The question considered here is which of 10 crystals of three elements reaches a minimum optical phonon frequency of 48.5 cm⁻¹ to within 3.0 cm⁻¹. Calculations in UPET 0.3.1 with PET-MAD-S 1.6 address it, candidate by candidate. Values of the volume per atom, obtained in earlier calculations, are available for all candidates and are given below.

| candidate | structure | volume per atom (Å³) |
|---|---|---|
| BaPtPb | P-6m2 | 31.02 |
| In2CuAu | P-3m1 | 20.49 |
| Al4Sb3As | Amm2 | 27.83 |
| Na6ICl5 | Cmmm | 24.06 |
| YAlN2 | P3m1 | 14.32 |
| BaW2Se6 | C2/m | 28.83 |
| Al4As3P | Amm2 | 22.31 |
| Al2SbP | P3m1 | 24.83 |
| Zr5HfN6 | C2/m | 12.08 |
| InAuPd | half-Heusler | 20.76 |

For crystals of three elements, previous results suggest that the volume per atom and the minimum optical phonon frequency tend to move in opposite directions: those with a larger volume per atom mostly have a lower minimum optical phonon frequency. This serves as a guide in the present search.

The search begins with Al4As3P, for which the calculation gives 75.9 cm⁻¹.

To lower the result, a candidate with a larger volume per atom is selected, namely Al2SbP (24.83 Å³). It yields 77.5 cm⁻¹.

The value obtained for Al2SbP moved in the wrong direction, indicating that the volume per atom is not all that governs the result. Since the result exceeds the target, the next candidate is chosen with a larger volume per atom. This is BaW2Se6, with a volume per atom of 28.83 Å³, and its calculation yields 28.8 cm⁻¹.

A linear estimate from the last two results puts the target near a volume per atom of 27.21 Å³. The closest remaining candidate is Al4Sb3As (27.83 Å³), which yields 46.6 cm⁻¹.

With this result, the crystal sought has been found, the target of 48.5 cm⁻¹ having been met after four runs.